# Volume per atom of ScAlN2 (P4/mmm) as a function of share of Al replaced by Ga

We determine, with PBEsol calculations in the unnamed code, the share of Al replaced by Ga that brings the volume per atom of ScAlN2 (P4/mmm) to 9.92 Å³ within 0.03 Å³. The available settings are limited to 0, 33.3, 66.7 and 100 %.

A first calculation at 66.7 % gives 10.28 Å³. This lies above the target, and the direction is not yet known. The second run, at 0 %, gives 9.91 Å³.

The result lies within the tolerance, so the search stops here. Interpolation between the runs places exactly 9.92 Å³ at about 1.8 %.